**Finding the biaxial strain in the (0001) plane at which GaIn3N4 (P3m1) reaches a target volume per atom**

At which biaxial strain in the (0001) plane does the volume per atom of GaIn3N4 (P3m1) come to 15.211 Å³, within 0.040 Å³? Calculations with PBE, run in VASP, are used to settle this. The available settings are -2, -1, 0, +1 and +2 %, and runs at any other setting are not possible.

A first calculation at -1 % yields 14.813 Å³. It is known that stretching a crystal usually gives it more volume. With the value so far too low, the workflow continues on the side this indicates and calculates +1 %, which yields 15.221 Å³.

The result is within the tolerance, so the workflow accepts it and stops the search. If the results are interpolated, exactly 15.211 Å³ corresponds to a setting of about +0.95 %.